### Search over biaxial strain in its plane for a target density of states near the Fermi level in ReMoS4 (single layer)

We search for the biaxial strain in its plane at which the density of states near the Fermi level of ReMoS4 (single layer) reaches 0.584 states/eV per atom within 0.002 states/eV per atom, computing each run with PBEsol in FLEUR. We first relax all structures with PBE and then run the calculations on them. The setup permits runs at -1.6, -0.8, 0, +0.8 and +1.6 %. No intermediate or further settings enter the calculation.

We begin with a run at +0.8 %. It gives 0.579 states/eV per atom. This is too low, and one run does not show which way to go, so we make a second run at 0 %. It gives 0.549 states/eV per atom. We turn back and try +1.6 % instead. The result is 0.585 states/eV per atom. The result meets the target of 0.584 states/eV per atom within the tolerance, so the search stops here. An interpolation between the runs gives 0.584 states/eV per atom at roughly +1.467 %.